The question here is which of 12 crystals that contain zinc has a bulk modulus of 52 GPa, within 5 GPa. The bulk modulus is calculated one candidate at a time with MACE-MPA-0+D3(BJ) in MACE. For each candidate, the formation energy is already known from previous calculations. The values are:

```json
[
  {"candidate": "MgZnSe2", "structure": "P3m1", "formation energy (eV/atom)": -0.96},
  {"candidate": "Zn2Al2GaInO8", "structure": "Cm", "formation energy (eV/atom)": -2.25},
  {"candidate": "ZnO", "structure": "wurtzite", "formation energy (eV/atom)": -1.57},
  {"candidate": "ZnHgTeSe", "structure": "R3m", "formation energy (eV/atom)": -0.27},
  {"candidate": "ZrZnO3", "structure": "C2/m", "formation energy (eV/atom)": -2.69},
  {"candidate": "Mg3ZnSi2Sn2O12", "structure": "R3", "formation energy (eV/atom)": -2.47},
  {"candidate": "Zn2Al3GaO8", "structure": "Cm", "formation energy (eV/atom)": -2.50},
  {"candidate": "Zn2AlGa3O8", "structure": "R-3m", "formation energy (eV/atom)": -2.20},
  {"candidate": "Zn2PbI6", "structure": "R3m", "formation energy (eV/atom)": -0.83},
  {"candidate": "MgZn2CdO4", "structure": "Pm", "formation energy (eV/atom)": -1.77},
  {"candidate": "ZnCd3Te2Se2", "structure": "Cmm2", "formation energy (eV/atom)": -0.46},
  {"candidate": "Sc3Zn2GaO8", "structure": "R-3m", "formation energy (eV/atom)": -2.81}
]
```

In earlier results for crystals that contain zinc, crystals with a higher formation energy were mostly found to have a lower bulk modulus. This is taken into account when selecting the next candidate. The search begins with ZnHgTeSe. Its calculated bulk modulus is 46 GPa. That is below the target, so we choose ZnCd3Te2Se2, whose formation energy of -0.46 eV/atom is lower. It gives 46 GPa. Since the value is too low, the next candidate is Zn2PbI6, with a lower formation energy of -0.83 eV/atom. Its result is 18 GPa. Against expectation, the result for Zn2PbI6 is further off. The formation energy is only a rough guide, and the search proceeds. To bring the value up, we go to a lower formation energy. The candidate ZnO, at -1.57 eV/atom, gives 141 GPa. From a linear estimate through the last two results, the target lies near a formation energy of -1.03 eV/atom. The closest remaining candidate is MgZnSe2, at -0.96 eV/atom, which gives 55 GPa. It matches the target of 52 GPa within the tolerance, and the search stops after five runs.